### How the biaxial strain in the (110) plane can be chosen to give In2CdO4 (spinel) a required minimum direct gap

Here the aim is to adjust the biaxial strain in the (110) plane until the minimum direct gap of In2CdO4 (spinel) comes within 0.01 eV of 0.94 eV. Each run is a calculation with PBE in Quantum ESPRESSO 7.5. The calculations can be carried out only at the following settings: 0, +0.75, +1.5 and +2.25 %.

A first calculation is made at +2.25 %. The result is 0.82 eV.

With the first run at an end of the range and its result too low, the remaining candidates lie on one side. +0.75 % is run next and gives 0.94 eV. This is within the tolerance of the target, so the search ends here after two runs.